This example searches 13 crystals that contain nitrogen for a Debye temperature of 469.5 K, within 10.0 K. Using UPET 0.3.1 with PET-OMAD-S+D3(BJ), we calculate the candidates one by one. We start from the mean atomic mass, which is known for all candidates. It is listed here:

| candidate | mean atomic mass (u) |
|---|---|
| ScGa5N6 (P3m1) | 40 |
| YSc2AlN4 (Cmmm) | 33 |
| Hf2SiN4 (I-42d) | 63 |
| Ga4InN5 (I-4m2) | 46 |
| ZnGeN2 (R-3m) | 42 |
| Ga3AlN4 (P3m1) | 37 |
| In2BN3 (Cmc2_1) | 47 |
| Y2Al2Ga3N7 (R3m) | 38 |
| MgSnN2 (I-42d) | 43 |
| AlGa2N3 (I-4m2) | 35 |
| YSc2InN4 (P4mm) | 44 |
| YSc2N3 (I4/mmm) | 37 |
| Mg3Zn3Al4N8 (C2) | 27 |

The choice is guided by earlier results for crystals that contain nitrogen. In these, a higher mean atomic mass mostly comes with a lower Debye temperature. First we calculate ScGa5N6 and obtain 540.5 K. This is too high, so a crystal with a higher mean atomic mass comes next: Ga4InN5, with 46 u. It gives 525.9 K. Too high. In2BN3, with a higher mean atomic mass of 47 u, comes next. It yields 546.6 K. Here the result for In2BN3 went the wrong way, against what the rule of thumb suggests. The mean atomic mass is therefore not all that counts. We continue with the search. A higher mean atomic mass is sought next because the value is too high, and Hf2SiN4, with a mean atomic mass of 63 u, gives 465.6 K. This crystal therefore meets the target, and the search stops after four runs.